This search looks for the pressure at which the lattice parameter a of AlB3N4 (Pmm2) comes to 2.6272 Å, to within 0.0006 Å. PET-OMAD-S+D3(BJ) calculations, run in UPET 0.3.1. The grid of settings is fixed at 0, 1.5, 3 and 4.5 GPa, so every run has to use one of these.

First run at 0 GPa gives 2.6321 Å.

Current result: too high. Because pressure usually shortens the lattice parameters, 1.5 GPa is the setting to try next. The run gives 2.6276 Å. This result is close enough to 2.6272 Å, and the search ends.